**Volume per atom of Ti3Al (P6_3/mmc) as a function of strain along [0001] under uniaxial stress**

At what strain along [0001] under uniaxial stress does the volume per atom of Ti3Al (P6_3/mmc) reach 16.103 Å³, within 0.006 Å³? Calculations with PET-OMAD-S in UPET 0.3.1 are used to answer this. The available settings are limited to -0.5, 0, +0.5 and +1 %.

A first calculation at 0 % gives 16.132 Å³.

So far the value is too high. The next setting, -0.5 %, is chosen on the side indicated by the fact that stretching a crystal usually gives it more volume, and it gives 16.100 Å³. The result lies within the tolerance, so the search stops here.